**Search among crystals that contain cadmium for a crystal with a prescribed volume per atom**

Among 12 crystals that contain cadmium, one with a volume per atom of 23.57 Å³, within 0.80 Å³, was sought. The volume per atom was calculated for one candidate at a time with CP2K at the PBE+D3 level.

Known values of the mean atomic mass for the candidates are listed as follows.

| candidate | structure | mean atomic mass (u) |
|---|---|---|
| BaSrCd2 | Heusler | 112.4 |
| CdS | zinc blende | 72.2 |
| MgCdO2 | P4/mmm | 42.2 |
| K4CdAs2 | R-3m | 59.8 |
| Zn2CdSnO4 | P4mm | 53.2 |
| Cd2TeS | P3m1 | 96.1 |
| AlCd | R-3m | 69.7 |
| SrCd | CsCl type | 100.0 |
| MgCd2Te3 | I-4m2 | 105.3 |
| SrCdSi3 | I4mm | 56.9 |
| ZnCd4Se5 | Imm2 | 91.0 |
| ZnCd2S3 | P3m1 | 64.4 |

In earlier results for crystals that contain cadmium, candidates with a higher mean atomic mass mostly showed a larger volume per atom as well. The search is directed accordingly.

SrCd was calculated first, yielding a volume per atom of 33.19 Å³. Since the last result was too high, a candidate with a lower mean atomic mass was taken. For CdS (72.2 u), 25.36 Å³ was obtained. Drawing a straight line through the previous two results pointed to a mean atomic mass of about 65.8 u. Among those left, ZnCd2S3 (64.4 u) was closest. Its result was 23.33 Å³. This crystal is therefore the one that was sought, and the search is ended.